The question considered is which of 11 crystals of space group P-6m2 reaches a mean nearest-neighbour distance of 2.442 Å, with a tolerance of 0.020 Å. The mean nearest-neighbour distance is computed candidate by candidate, with MACE-MPA-0 in MACE.

For every candidate, the mean atomic mass is available in advance, as shown here.

| candidate | mean atomic mass (u) |
|---|---|
| TiTaSi2 | 71.25 |
| TaCrMo2N4 | 60.11 |
| AuPd2Sn | 132.13 |
| Zr2HfTaN4 | 74.74 |
| Ta4VN5 | 84.48 |
| Ni3Pd | 70.62 |
| Co2AgAu | 105.68 |
| NbCo6Mo | 67.81 |
| ZrTiInN | 66.98 |
| Pt4GeSn | 161.94 |
| Fe2CoPt | 91.43 |

The choice of candidate is guided by earlier results for crystals of space group P-6m2: where the mean atomic mass is higher, the mean nearest-neighbour distance is mostly larger as well.

1. The first candidate is TaCrMo2N4, with a mean nearest-neighbour distance of 2.150 Å.
2. Too low, so the search moves to a higher mean atomic mass. Co2AgAu, with 105.68 u, gives 2.752 Å.
3. On a straight line through the last two points, the target corresponds to a mean atomic mass of approximately 82.21 u. The nearest remaining crystal, Ta4VN5 (84.48 u), gives 2.194 Å.
4. The straight line through the two most recent results reaches the target at a mean atomic mass of about 93.90 u. Fe2CoPt, whose mean atomic mass of 91.43 u is nearest, yields 2.544 Å.

The search closes here without a result. According to the results collected and the rule used to guide the search, a crystal meeting the aim would have a mean atomic mass from 84.48 u to 91.43 u, and no untried candidate lies in this range. The closest approach, 2.544 Å, belongs to Fe2CoPt.